The search looks among 12 sheets that contain molybdenum for one with an effective electron mass of 0.46 mₑ, within 0.01 mₑ. Each candidate is calculated in turn with r2SCAN in GPAW 26.7.0. The table lists the candidates with their band gap. The values come from earlier calculations.

| candidate | band gap (eV) |
|---|---|
| W2MoTe2Se2S2 | 1.48 |
| Mo3Te3SeS2 | 1.16 |
| W2MoSe2S4 | 1.74 |
| WMo3Se6S2 | 1.56 |
| Mo4Te3Se4S | 1.35 |
| Mo2TeSe2S | 1.44 |
| WMoTe2Se2 | 1.36 |
| Mo4TeSe4S3 | 1.50 |
| WMo3Se2S6 | 1.64 |
| Mo2TeSe3 | 1.40 |
| W2MoTe4Se2 | 1.22 |
| WMoTe2SeS | 1.26 |

Among sheets that contain molybdenum, a larger band gap mostly goes with a smaller effective electron mass, according to earlier results. The search made use of this.

The search begins with Mo4Te3Se4S, which gives 0.62 mₑ. This exceeds the target. W2MoSe2S4 is chosen next, since its band gap of 1.74 eV is larger. The result is 0.39 mₑ. By a linear estimate, the target lies at a band gap of about 1.62 eV. The nearest candidate left is WMo3Se2S6 (1.64 eV). It gives 0.43 mₑ. The last two results define a straight line. It reaches the target near a band gap of 1.56 eV. WMo3Se6S2, with 1.56 eV, is closest. It yields 0.46 mₑ. This crystal is the one sought. The search needed four runs in total.